The goal is to find the pressure that brings the mean nearest-neighbour distance of In5AsP4 (I-4) to 2.56 Å, with a tolerance of 0.01 Å. Each run is a PBE+D3 calculation in SIESTA. The settings you can choose from are 0, 2, 4 and 6 GPa, and nothing in between can be run.

Our first run is at 6 GPa. The result is 2.51 Å. We move to 2 GPa, since the value so far is too low and pressure usually brings the atoms closer together. This run gives 2.56 Å. This lies within the tolerance of the target, so no further runs are needed.